Looking through crystals that contain tin for the target mean nearest-neighbour distance

Goal: find which of 16 crystals that contain tin has a mean nearest-neighbour distance of 2.62 Å, within 0.03 Å. We calculate the mean nearest-neighbour distance one candidate at a time with rVV10 in the unnamed code. The table below gives the mean atomic mass, known in advance, for each candidate.

| candidate | mean atomic mass (u) |
|---|---|
| Sn4TeSeS2 (Pm) | 93 |
| CdAu2SnO4 (P4mm) | 86 |
| TiSnSe4 (Pmn2_1) | 80 |
| NbSnPbC (R3m) | 108 |
| MoSnSe2S2 (P3m1) | 73 |
| Sn2C3 (R-3m) | 55 |
| ScSn2SbSe5 (P3m1) | 89 |
| GeSn (zinc blende) | 96 |
| Ge2SnSb6Te9S3 (Cm) | 107 |
| ZrSn3Se8 (P-3m1) | 90 |
| GeSnTe3 (P2_1/c) | 115 |
| MoSnSeS3 (Pm) | 65 |
| MgCd3Sn2Se6 (P4mm) | 89 |
| GeSn3O4 (Cm) | 62 |
| Si4Ge2SnC3 (P3m1) | 41 |
| ZnCd3Sn2O6 (P4mm) | 61 |

Among crystals that contain tin, a higher mean atomic mass mostly goes with a larger mean nearest-neighbour distance, according to earlier results. The search uses this to pick candidates. We start with Sn4TeSeS2 and get 2.74 Å. The result lies above the target. Next is ScSn2SbSe5, whose mean atomic mass is lower (89 u), and it yields 2.86 Å. Against expectation, ScSn2SbSe5 takes us further from the target. Clearly the mean atomic mass is not the only factor. We carry on. We need a lower value and turn to MoSnSe2S2, with a lower mean atomic mass of 73 u. It returns 2.61 Å. The result meets the target of 2.62 Å, so this crystal is the answer.